Here the search runs over 8 crystals with the half-Heusler structure that contain germanium. The aim is a bulk modulus of 138 GPa, within 2 GPa, and each candidate is calculated separately with MACE-MPA-0 in MACE.

For each candidate, the formation energy is already known from previous calculations, and the table below gathers them.

| candidate | formation energy (eV/atom) |
|---|---|
| PdGeAs | −0.201 |
| ZrPtGe | −1.004 |
| TiNiGe | −0.628 |
| PtGeAs | −0.280 |
| HfNiGe | −0.717 |
| HfPtGe | −0.981 |
| ZrNiGe | −0.744 |
| NiSiGe | −0.214 |

In earlier results for crystals with the half-Heusler structure that contain germanium, the crystals whose formation energy is higher mostly have a bulk modulus that is lower. This trend guides the choice. We begin with PdGeAs and obtain 83 GPa. Since the value is too low, the next candidate is ZrNiGe, with a lower formation energy of −0.744 eV/atom. Its result is 154 GPa. Joining the last two results by a straight line, we expect the target at a formation energy of about −0.622 eV/atom. Among those left, TiNiGe (−0.628 eV/atom) is nearest and gives 139 GPa. The result meets the target of 138 GPa within the tolerance, and this crystal is the one sought.